Among 11 crystals that contain potassium, we look for one whose band gap equals 0.599 eV within 0.080 eV. SIESTA 5.4.2 calculates the band gap at the revPBE level for one candidate at a time. Before these runs, PBEsol relaxes each crystal structure.

The following table gives the mean atomic mass of every candidate.

| candidate | mean atomic mass (u) |
|---|---|
| K2AgWBr6 (Fm-3m) | 84.93 |
| K2AgBiI6 (Fm-3m) | 115.64 |
| KLaZnH6 (P3m1) | 27.72 |
| K2LiBiI6 (Fm-3m) | 105.55 |
| K2CrAgBr6 (Fm-3m) | 71.75 |
| K2AuBiI6 (Fm-3m) | 124.55 |
| K2MoCl6 (Fm-3m) | 42.98 |
| KLuZnH6 (P3m1) | 31.72 |
| KY3TeSeS3 (P-6) | 67.62 |
| KAgB2H8 (P3m1) | 14.72 |
| K2CuBiI6 (Fm-3m) | 111.21 |

The choice draws on earlier results for crystals that contain potassium: where the mean atomic mass is higher, the band gap is mostly smaller.

1. We start with K2MoCl6, which gives 0.000 eV.
2. Below target. Next comes KLaZnH6, with a lower mean atomic mass (27.72 u), and the result is 1.740 eV.
3. From the last two results, a linear estimate gives a mean atomic mass of about 37.73 u. The closest candidate left is KLuZnH6 (31.72 u), which gives 1.348 eV.

After three runs, the search stops with no hit. The rule that guides it points to a mean atomic mass from 31.72 u to 42.98 u, and the remaining candidates all lie outside that window. K2MoCl6 comes closest, with 0.000 eV.